Among 14 crystals of three elements, we seek one whose mean nearest-neighbour distance is 1.494 Å, within 0.040 Å. Calculations with OFR2 in VASP 6.6.1 check the candidates one at a time.

One property is known from the start: the mean atomic mass. The table lists it for every candidate.

| candidate | structure | mean atomic mass (u) |
|---|---|---|
| SrCaO2 | P4/mmm | 39.92 |
| MgCN2 | R-3m | 16.08 |
| Ti3AsO2 | P-3m1 | 41.75 |
| Cr2Mo2C3 | C2/m | 47.42 |
| SnSiO4 | P4_122 | 35.13 |
| Mo2AsP | Pmm2 | 74.45 |
| NiBiO3 | Imma | 63.13 |
| In4BiSb3 | I4mm | 129.19 |
| Cr2Al2C3 | C2/m | 27.71 |
| GaInN2 | Pmc2_1 | 53.14 |
| InCd2N | R-3m | 88.41 |
| Mo2AsC | Pmm2 | 69.71 |
| Sc3Sb2S | P-3m1 | 68.41 |
| TiAl4Cu | I4/mmm | 36.56 |

The choice follows a trend seen in earlier results for crystals of three elements. In these crystals, the mean nearest-neighbour distance mostly rises with the mean atomic mass. A higher mean atomic mass usually means a larger mean nearest-neighbour distance.

For Ti3AsO2, the first candidate, the mean nearest-neighbour distance is 2.213 Å.

To bring the value down, we need a lower mean atomic mass. MgCN2 has 16.08 u and gives 1.474 Å.

This crystal is the one that was sought, and the search stops.